**Target electron affinity: candidates from films that contain selenium**

We are looking for a crystal with an electron affinity of 2.12 eV, give or take 0.07 eV, among 12 films that contain selenium. Each candidate is calculated in turn with HSE06@PBE, using GPAW. The crystal structures had been relaxed beforehand with r2SCAN.

Earlier calculations give the following values of band gap for the candidates.

```json
[
  {"candidate": "Zn3Te2Se(11-20)", "crystal structure": "P3m1", "film": "8.5 Å", "band gap (eV)": 2.56},
  {"candidate": "PbSe(110)", "crystal structure": "rock salt", "film": "8.6 Å", "band gap (eV)": 1.68},
  {"candidate": "KSeCN(010)", "crystal structure": "Pbcm", "film": "10.0 Å", "band gap (eV)": 4.60},
  {"candidate": "Ca3SeS2(11-20)", "crystal structure": "P-6m2", "film": "4.0 Å", "band gap (eV)": 3.74},
  {"candidate": "ZnHgSeS(11-20)", "crystal structure": "P3m1", "film": "6.1 Å", "band gap (eV)": 2.55},
  {"candidate": "CdPbSeS(10-10)", "crystal structure": "P6_3mc", "film": "7.1 Å", "band gap (eV)": 2.30},
  {"candidate": "Li3AlGa2Se3S3(010)", "crystal structure": "Cm", "film": "11.0 Å", "band gap (eV)": 3.05},
  {"candidate": "Cd2SeS(11-20)", "crystal structure": "P3m1", "film": "4.2 Å", "band gap (eV)": 3.11},
  {"candidate": "Cd2TeSe(11-20)", "crystal structure": "P3m1", "film": "6.7 Å", "band gap (eV)": 2.38},
  {"candidate": "Ag4TeSe(010)", "crystal structure": "Pc", "film": "8.7 Å", "band gap (eV)": 1.12},
  {"candidate": "Bi2SeO2(101)", "crystal structure": "I4/mmm", "film": "7.4 Å", "band gap (eV)": 2.60},
  {"candidate": "GeSnSeS(11-20)", "crystal structure": "R3m", "film": "4.0 Å", "band gap (eV)": 1.69}
]
```

As a guide: in earlier results for films that contain selenium, a larger band gap usually came with a smaller electron affinity.

1. Starting with KSeCN(010): 1.62 eV.
2. That is too low, so a crystal with a smaller band gap is next: Ca3SeS2(11-20), whose band gap is 3.74 eV. It gives 2.16 eV.

This is the crystal we were looking for, so the search stops here.